**Progress report: pressure and the lattice parameter c of TaNbV2Si4 (Pmmm)**

The aim of this search is the pressure that brings the lattice parameter c of TaNbV2Si4 (Pmmm) to 7.58 Å within 0.01 Å. All runs use PET-OMAD-S in UPET. My runs are restricted to 0, 4, 8 and 16 GPa.

I started at 0 GPa, which gives 7.62 Å. The value so far was too high. Since pressure usually shortens the lattice parameters, I moved to 8 GPa, on the side this points to, and obtained 7.55 Å. From a straight line through the two most recent points, the target should be near 4.6 GPa. Running at 4 GPa, the closest available setting, gives 7.58 Å. Since this is within the tolerance, no further runs were needed.

I have collected every run mentioned above in the following table, in the order in which I made them.

| pressure (GPa) | c (Å) |
|---|---|
| 0 | 7.62 |
| 8 | 7.55 |
| 4 | 7.58 |